Tuning the in-plane stress of MgZr2O5 (Cmcm) by varying the biaxial strain in the (001) plane

Using MACE with MACE-MPA-0, we search for the biaxial strain in the (001) plane at which the in-plane stress of MgZr2O5 (Cmcm) equals −2.000 GPa within 0.400 GPa. Calculations can only be run at the following settings: -1.5, -0.75, +0.75 and +1.5 %.

Starting at −1.5 %, we obtain −4.447 GPa. The value so far is too low. Since more stretching needs more tensile stress, the next setting should be +0.75 %, which gives 2.093 GPa. A linear estimate from the last two runs puts the target at about −0.66 %. The nearest setting we can use is −0.75 %, giving −2.166 GPa. That is within the tolerance, so the search finishes after three runs.